For CeO2 (fluorite), the biaxial strain in the (001) plane that gives a band gap of 2.02 eV, within 0.01 eV, is sought with MS2 calculations in VASP 6.6.1. Only the settings -1.5, -0.75, 0, +0.75 and +1.5 % are available for runs.

At 0 %, the result is 2.12 eV. Too high so far. With a single run the direction is unknown, so -0.75 % is tried next: 2.15 eV.

The last step went the wrong way, so +0.75 %, on the other side, is next. It gives 2.07 eV. A straight line through the last two runs reaches the target at about +1.69 %. The nearest available setting, +1.5 %, gives 2.01 eV. That meets the target of 2.02 eV within tolerance. The search stops here, after four runs.